Target Debye temperature among crystals that contain manganese

Search over 12 crystals that contain manganese for a Debye temperature of 305.63 K within 10.00 K. Method: SevenNet-l3i5 in SevenNet 0.13.0, one candidate per run.

Earlier calculations give the mean nearest-neighbour distance of each candidate:

| candidate | structure | mean nearest-neighbour distance (Å) |
|---|---|---|
| MnFePt6 | Fm-3m | 2.773 |
| MnNiP2 | P-3m1 | 2.318 |
| Mn4N | Pm-3m | 2.027 |
| TaMnAlIr | F-43m | 2.658 |
| MnZn3 | Cu3Au type | 2.705 |
| Na2MnZnO4 | P-6m2 | 2.014 |
| MnCo5Pt2 | I4/mmm | 2.596 |
| MnF2 | P4_2/mnm | 2.147 |
| Ti3VMn4B4 | Amm2 | 2.175 |
| Mn2Co4HgGe | R-3m | 2.460 |
| MnFeCo2Ni2Pd2 | Pmmm | 2.557 |
| MnSi | CsCl type | 2.440 |

The choice is guided by earlier results for crystals that contain manganese: a larger mean nearest-neighbour distance mostly means a lower Debye temperature.

Ti3VMn4B4 comes first and yields 679.62 K. Above the target, so a larger mean nearest-neighbour distance is needed: MnFePt6, at 2.773 Å, gives 307.08 K. This is the crystal sought. The search took two runs.